# Searching crystals that contain tin for a given volume per atom

There are 13 crystals that contain tin to choose from, and the goal is a volume per atom of 30.0 Å³ within 0.5 Å³. Candidates are calculated in turn with rev-vdW-DF2 in VASP. The mean atomic mass is already known for every candidate and is listed below.

| candidate | structure | mean atomic mass (u) |
|---|---|---|
| Ge2Sn3Se5S5 | P3m1 | 70.44 |
| Ge3SnSe3S | Pm | 75.70 |
| Cr2SnPbO6 | P4mm | 52.59 |
| GeSn4C3 | P3m1 | 72.94 |
| VSnSe2S2 | Pm | 65.29 |
| GeSnPI | Pmn2_1 | 87.30 |
| ZnSnPb2O4 | I4mm | 82.81 |
| PtSn3Se8 | P-3m1 | 98.58 |
| Hg2SnTeSe2 | P3m1 | 134.24 |
| V3SnSe8 | P-3m1 | 75.28 |
| ZrSn3Se4S4 | P-3m1 | 74.29 |
| SnPb3TeSe3 | P4mm | 138.10 |
| Si3GeSnC3 | P3m1 | 38.95 |

Among crystals that contain tin, a higher mean atomic mass has mostly gone with a larger volume per atom in earlier results, so the next candidate is chosen accordingly.

For ZrSn3Se4S4, the first candidate, the result is 24.5 Å³. The last result lies below the target. Going to a higher mean atomic mass, the choice is PtSn3Se8 with 98.58 u, giving 24.7 Å³. The result is below the target, so I moved to a crystal with a higher mean atomic mass, namely Hg2SnTeSe2 at 134.24 u. It gives 26.2 Å³. To bring the value up, the next candidate has a higher mean atomic mass: SnPb3TeSe3 (138.10 u). The result is 30.2 Å³. That result is within the tolerance of the target, so this is the crystal the search was after.